# Finding the right pressure for a target maximum atomic spin moment in BaRuO3 (cubic perovskite)

At which pressure does the maximum atomic spin moment of BaRuO3 (cubic perovskite) come to 1.156 μB, within 0.007 μB? I tried to answer this with r2SCAN calculations in the unnamed plane-wave code. I could only run the calculations at 2, 4, 6 and 8 GPa, so the answer has to come from those settings.

At 2 GPa, the result is 1.289 μB. At the edge of the available range, the first setting gives a value above the target. The search is thus restricted to one side. Setting 4 GPa is tried next and yields 1.258 μB. Right direction, not far enough. The next run, at 8 GPa, gives 1.155 μB. This is within the tolerance, so the search is over. An interpolation between the runs suggests that exactly 1.156 μB is reached near 7.96 GPa.

The table below lists every run I have just described, in the order in which I carried them out.

```
pressure (GPa)  max. spin moment of an atom (μB)
2                                          1.289
4                                          1.258
8                                          1.155
```